Search for the share of Ag replaced by Zn at which YAg (CsCl type) reaches a target density

The share of Ag replaced by Zn at which the density of YAg (CsCl type) equals 7.13 g/cm³ within 0.06 g/cm³ is sought. Calculations are carried out with PBEsol in GPAW 26.7.0. Calculations can be performed only at 0, 33.3, 66.7 and 100 %.

At 100 %, a value of 5.89 g/cm³ is obtained in the first run. With the first run made at a limit of the range and its value too low, settings on only one side are left for consideration. 66.7 % is selected next. The result is 6.31 g/cm³. The last two runs are joined by a straight line, which meets the target at roughly 2 %. A run at 0 %, the nearest available setting, yields 7.13 g/cm³. The target is thereby met within the tolerance, so no further runs are made.